# Share of Ge replaced by In needed for a chosen distance to the site's neighbours in GeO2 (rutile)

We looked for the share of Ge replaced by In at which the distance to the site's neighbours of GeO2 (rutile) comes to 2.0769 Å, allowing a tolerance of 0.0006 Å. Each run used PBEsol in GPAW. Bear in mind that we can only look at 0, 6.25, 12.5 and 25 %, since those are the settings for which runs can be done here.

The first run, at 12.5 %, gives 2.0782 Å. Too high so far, and one point is not enough to choose a direction. The second run, at 0 %, gives 1.9000 Å. Since the runs at 0 % and 12.5 % bracket the target, we tried 6.25 %, which lies between them, and obtained 2.0768 Å. That is close enough to the target of 2.0769 Å, and the search ends. By interpolation between the runs, the value would equal 2.0769 Å at roughly 6.70 %.